### Density as a selection criterion within crystals of space group R32

The aim is to find, among 10 crystals of space group R32, a crystal whose density is 2.9 g/cm³ to within 0.2 g/cm³. The density was computed with PBE in the unnamed code, one candidate at a time.

The mean atomic mass of every candidate is known in advance and is listed below.

| candidate | mean atomic mass (u) |
|---|---|
| Zr5Si | 80.7 |
| SiC5 | 14.7 |
| CsPbCl3 | 89.3 |
| CdSn2Te3 | 122.1 |
| Cd3O | 88.3 |
| Y | 88.9 |
| Zr3S2 | 67.6 |
| P | 31.0 |
| Be | 9.0 |
| Ti2WN3 | 53.6 |

Among crystals of space group R32, a higher mean atomic mass mostly goes with a higher density, according to earlier results. This guides which candidate to try next.

The search begins with SiC5. Its density is 1.8 g/cm³. Since the result is too low, we moved to a higher mean atomic mass and calculated P (31.0 u), obtaining 2.8 g/cm³. This crystal satisfies the target of 2.9 g/cm³, which ends the search.